The aim of this experiment is to find the biaxial strain in its plane at which MoTeSe (single layer) has a band gap of 1.60 eV, with a tolerance of 0.04 eV. The runs use HSEsol in VASP. Structural relaxation was not part of these runs. It had been done before, with PBEsol. The possible settings for a run are limited to 0, +1.2, +2.4 and +4.8 %, so the answer has to be found among these values.

Starting at 0 %, the result is 1.89 eV.

The value obtained at the extreme setting used first is too high. This leaves only the settings on one side to be examined, beginning with +2.4 %, for which the calculation gives 1.62 eV. This value satisfies the tolerance, so the protocol stops at this point.